The task is to identify, among 16 elemental crystals, a crystal whose maximum zone-centre phonon frequency without LO shift equals 528.2 cm⁻¹ within 50.0 cm⁻¹. Calculations are performed with optB86b-vdW in VASP for one candidate at a time.

Earlier calculations provide the mean nearest-neighbour distance for every candidate, and these values are collected in the table below.

| candidate | mean nearest-neighbour distance (Å) |
|---|---|
| Si (P6_3/mmc) | 2.357 |
| C (R-3m) | 1.424 |
| Ge (diamond) | 2.496 |
| Ag (hcp) | 2.892 |
| Pt (hcp) | 2.748 |
| C (diamond) | 1.546 |
| Pd (hcp) | 2.739 |
| Se (P3_221) | 2.457 |
| Sn (I4_1/amd) | 3.046 |
| Be (hcp) | 2.215 |
| Sn (diamond) | 2.856 |
| Te (P3_221) | 2.922 |
| Si (diamond) | 2.362 |
| S (P3_221) | 2.092 |
| Ru (hcp) | 2.640 |
| Zr (hcp) | 3.166 |

Since earlier results for elemental crystals show a lower maximum zone-centre phonon frequency without LO shift mostly accompanying a larger mean nearest-neighbour distance, this relation serves as a guide in the search.

The calculation for C (R-3m), the first candidate, yields 1573.6 cm⁻¹. Because the last result is too high, we move to Ru, whose mean nearest-neighbour distance of 2.640 Å is larger. The calculation yields 259.8 cm⁻¹. By a straight line through the last two results, the target lies near a mean nearest-neighbour distance of 2.392 Å. Si (diamond) comes closest among the rest (2.362 Å) and gives 504.4 cm⁻¹. This crystal thus meets the target within the tolerance, which concludes the search after three runs.